Search over thickness of a film with (11-20) faces for In2CO (R3m), target mean nearest-neighbour distance 2.1506 Å within 0.0020 Å, using PBE in the unnamed plane-wave code. The settings are limited to 3.7, 5.5, 7.4 and 9.2 Å.

Beginning at 9.2 Å: 2.1606 Å. With the first run at an end of the range and its value too high, only one direction is left. Running 5.5 Å gives 2.1401 Å.

Target between 5.5 Å and 9.2 Å, so a run at 7.4 Å: 2.1499 Å. This is within tolerance, and the search ends after three runs.